**A target minimum direct gap among crystals of space group Pmn2_1**

Here's a search through 13 crystals of space group Pmn2_1 for a minimum direct gap of 6.590 eV (tolerance 0.200 eV). Each minimum direct gap is an HSE06@PBE calculation in GPAW, done one candidate at a time. Structural relaxation was done separately, with r2SCAN, before any of these values were calculated. The mean atomic mass is already known for every candidate:

| candidate | mean atomic mass (u) |
|---|---|
| Ga2AsP | 61.34 |
| GaHO2 | 25.68 |
| AlHO2 | 15.00 |
| GaInSeS | 73.89 |
| ZnCdTe2 | 108.25 |
| InHO2 | 36.96 |
| GaInAsP | 72.61 |
| Ag3PS4 | 60.35 |
| Si3Sn | 50.74 |
| YHO2 | 30.48 |
| GaCd2AgS4 | 66.33 |
| GaAlAs2 | 61.64 |
| ZrSiO4 | 30.55 |

Earlier results for crystals of space group Pmn2_1 show that a higher mean atomic mass mostly goes with a smaller minimum direct gap, so that's a useful guide for picking the next candidate.

The first candidate is AlHO2, and its minimum direct gap comes out at 7.875 eV. Since the result is above the target, I picked a crystal with a higher mean atomic mass, YHO2 with 30.48 u, and got 6.650 eV. It's within the tolerance, so this is the one. Total: two runs.